For LiH2N (I-4) we are looking for the pressure that gives a minimum direct gap of 5.5 eV, with a tolerance of 0.1 eV. The calculations use HSE06@PBE in GPAW. One thing to keep in mind is that the structures were relaxed with PBEsol before these calculations were done. Keep in mind that runs are possible only at 0, 2, 4 and 6 GPa, and at no other setting.

Starting at 0 GPa, we get 5.1 eV.

Starting at the edge of the available settings gave a value below what we want. Nothing lies past that edge, so the search can only continue inward, with 4 GPa. That run gives 5.5 eV.

That falls within the tolerance, so we are done.